Looking through crystals of space group P-6m2 for a given density

The goal is a density of 3.351 g/cm³, with a tolerance of 0.200 g/cm³, among 11 crystals of space group P-6m2. We work through them one by one with PBE calculations in the unnamed code.

What we already know for every candidate is the mean atomic mass, listed here.

```
candidate  mean atomic mass (u)
Mo3As                        91
ZnGe2N2                      48
CsLi2                        49
Au2PtSe4                    129
Na4Au                        58
Zr                           91
GaBiTe2Se                   123
Fe4Si                        50
Ge3P2                        56
Be7Te                        24
AlCu2                        51
```

So for crystals of space group P-6m2, the earlier results suggest a rule: when the mean atomic mass is higher, the density is mostly higher too. We use that to pick candidates.

For the first run we take AlCu2 and get 6.461 g/cm³.

The value is above the target, so we move to ZnGe2N2, with its lower mean atomic mass of 48 u. It gives 5.661 g/cm³.

The result is above the target, so we pick a crystal with a lower mean atomic mass, namely Be7Te at 24 u, and get 3.453 g/cm³.

That meets the target of 3.351 g/cm³ within the tolerance, so this crystal is the answer. The search took three runs.